**Matching a required effective electron mass among crystals of three elements**

The search covers 10 crystals of three elements for an effective electron mass of 0.64 mₑ ± 0.02 mₑ. Each candidate is calculated separately with SCAN in VASP 6.6.1. The minimum direct gap of each candidate is known from earlier calculations and is listed below.

```
candidate  structure  minimum direct gap (eV)
TiSnO4            Cc                    4.497
RbBiS2          R-3m                    1.923
AlPSe4           I-4                    2.048
Ga3InN4           Pm                    1.268
LaAlO3          R-3c                    4.529
Al3Sb2As       I-4m2                    1.212
Al2InSb3       I-4m2                    1.018
InAlN2          P3m1                    1.334
ScAuO2          R-3m                    2.033
InCuO2      P6_3/mmc                    1.197
```

In earlier results for crystals of three elements, the minimum direct gap and the effective electron mass mostly rise together. A candidate with a larger minimum direct gap is therefore expected to have a larger effective electron mass.

The search starts with InAlN2: effective electron mass is 0.17 mₑ.

The result is below target. Next is RbBiS2, with a larger minimum direct gap of 1.923 eV, giving 0.25 mₑ.

The value is too low. AlPSe4, whose minimum direct gap is larger at 2.048 eV, gives 0.64 mₑ.

The result lies within the tolerance, so the search stops at this crystal.